### The effective electron mass of crystals of four elements: a search for a given value

The question was which of 8 crystals of four elements had an effective electron mass of 0.19 mₑ, within 0.01 mₑ. The effective electron mass was calculated for one candidate at a time with HLE17 in VASP 6.6.1. Before these calculations, the structures had been relaxed using HSE06. Values of the minimum direct gap for all candidates came from earlier calculations and are shown below.

| candidate | structure | minimum direct gap (eV) |
|---|---|---|
| Al2Cu2SeS3 | C2 | 2.570 |
| GaCdSbSe | R3m | 0.434 |
| AlGaCu2Se4 | I-4 | 1.335 |
| Mg2ZnCdTe4 | Cm | 2.117 |
| AlCdSbSe | R3m | 1.167 |
| SrAgBiSe3 | P2_1/m | 1.379 |
| Al2Au2SeS3 | C2 | 2.259 |
| AlGaAu2Se4 | I-4 | 0.528 |

Earlier results for crystals of four elements showed that those with a larger minimum direct gap mostly had a larger effective electron mass, and this guided the choice of candidates.

The calculation for Al2Cu2SeS3, the first candidate, gave 0.26 mₑ.

To bring the value down, the search moved to a smaller minimum direct gap: Mg2ZnCdTe4, with 2.117 eV, gave 0.19 mₑ.

The calculation for Mg2ZnCdTe4 gave 0.19 mₑ, which met the target of 0.19 mₑ after two runs.